The question is which of 11 crystals that contain niobium has a formation energy of -0.7560 eV/atom, within 0.1000 eV/atom. I calculated the formation energy with LDA in SIESTA, one candidate at a time.

These are the mean nearest-neighbour distance values from earlier calculations, one per candidate:

| candidate | structure | mean nearest-neighbour distance (Å) |
|---|---|---|
| NbGe2Sb | P3m1 | 2.66 |
| TaNb3Sb2As2 | Pmm2 | 2.66 |
| NbS2 | P6_3/mmc | 2.45 |
| NbSiSnC | P3m1 | 2.25 |
| Hf2NbWC4 | C2/m | 2.21 |
| TaNb3Se8 | P2/m | 2.55 |
| LiTaNbAgO6 | R3 | 1.97 |
| ZrNbN | P3m1 | 2.19 |
| Ta3NbO10 | Pm | 1.92 |
| Nb2O5 | I4/mmm | 1.90 |
| NbVTeS3 | P3m1 | 2.45 |

Among crystals that contain niobium, the earlier data show mean nearest-neighbour distance and formation energy mostly rising together: a larger mean nearest-neighbour distance usually means a higher formation energy. The choice of candidates follows that.

I started with Ta3NbO10, which gives -3.2032 eV/atom. That's below the target. Next is NbS2, whose mean nearest-neighbour distance is larger at 2.45 Å, and it gives -1.3642 eV/atom. The value falls short, so the search moves to a larger mean nearest-neighbour distance. TaNb3Se8, with 2.55 Å, comes out at -0.6966 eV/atom. This one meets the target of -0.7560 eV/atom, so the search ends here after three runs.